The aim is to find, among 9 crystals of three elements, a crystal with a band gap of 1.516 eV within 0.100 eV. Candidates are calculated one after another with optB86b-vdW+U in VASP. Structural relaxation was done beforehand, with PBEsol. The known values of the mean atomic mass for all candidates are as follows.

| candidate | structure | mean atomic mass (u) |
|---|---|---|
| TiSe2O6 | P2_1/c | 33.5 |
| HfTa2O6 | P-3m1 | 70.7 |
| BaSnO3 | cubic perovskite | 60.8 |
| TaSbO5 | Cmcm | 54.7 |
| TiWO4 | Pmma | 49.3 |
| HfSn2O6 | P-3m1 | 56.9 |
| ZnCr2O4 | spinel | 33.3 |
| Ce2SO2 | P-3m1 | 68.9 |
| BaZrO3 | cubic perovskite | 55.3 |

Within crystals of three elements, those with a higher mean atomic mass have mostly shown a smaller band gap in earlier results, and this guides the search. We start with TaSbO5, which gives 2.313 eV. To bring the value down, the search moves to a higher mean atomic mass. With 60.8 u, BaSnO3 is chosen, and it gives 0.885 eV. Next comes HfSn2O6, whose mean atomic mass of 56.9 u is closest to the linear estimate of 58.1 u. Its result is 1.549 eV. With this result, the search has found its crystal after three runs.